Choosing among crystals that contain titanium to match a set density of states near the Fermi level

This page records a search among 15 crystals that contain titanium for a density of states near the Fermi level of 0.78 states/eV per atom, with a tolerance of 0.03 states/eV per atom. Each candidate is calculated in turn with PBE in VASP.

We already have the mean nearest-neighbour distances of all the candidates from earlier work:

```json
[
  {"candidate": "Hf2TiC2N", "structure": "P3m1", "mean nearest-neighbour distance (Å)": 2.24},
  {"candidate": "TiNiGe", "structure": "P4/nmm", "mean nearest-neighbour distance (Å)": 2.51},
  {"candidate": "Ti2PtWSi4", "structure": "Pm", "mean nearest-neighbour distance (Å)": 2.48},
  {"candidate": "TiW2", "structure": "Cmmm", "mean nearest-neighbour distance (Å)": 2.71},
  {"candidate": "Hf3TiC4", "structure": "Cmmm", "mean nearest-neighbour distance (Å)": 2.27},
  {"candidate": "MgTiOs2C4", "structure": "P4mm", "mean nearest-neighbour distance (Å)": 1.75},
  {"candidate": "TiRuSn", "structure": "P6_3/mmc", "mean nearest-neighbour distance (Å)": 2.69},
  {"candidate": "LuYTi2O6", "structure": "P4/mmm", "mean nearest-neighbour distance (Å)": 2.09},
  {"candidate": "TiTaCuRu", "structure": "P4mm", "mean nearest-neighbour distance (Å)": 2.66},
  {"candidate": "HfTi2TaSi4", "structure": "Pmm2", "mean nearest-neighbour distance (Å)": 2.60},
  {"candidate": "Ti4Mo2CN", "structure": "P-3m1", "mean nearest-neighbour distance (Å)": 2.29},
  {"candidate": "HfTi2Cr2N5", "structure": "R3m", "mean nearest-neighbour distance (Å)": 2.12},
  {"candidate": "Ti2NbN3", "structure": "I4/mmm", "mean nearest-neighbour distance (Å)": 2.12},
  {"candidate": "Ti3TaSi4", "structure": "Pmmm", "mean nearest-neighbour distance (Å)": 2.60},
  {"candidate": "TiNi2Cu", "structure": "Heusler", "mean nearest-neighbour distance (Å)": 2.52}
]
```

Among crystals that contain titanium, a larger mean nearest-neighbour distance has mostly gone with a higher density of states near the Fermi level in earlier results. We use this to choose the next candidate. The search begins with TiNiGe, giving 0.50 states/eV per atom. The value falls short of the target, which points to a larger mean nearest-neighbour distance. The next candidate is TiW2, with 2.71 Å, giving 0.98 states/eV per atom. Since the value is too high, a crystal with a smaller mean nearest-neighbour distance comes next. That is TiNi2Cu, at 2.52 Å, and it yields 0.94 states/eV per atom. We have stopped the search here. The closest value we found was 0.94 states/eV per atom, for TiNi2Cu, whereas the results to date and the guiding rule put the mean nearest-neighbour distance of the wanted crystal between 2.51 Å and 2.52 Å. None of the candidates not yet tried lies within that window.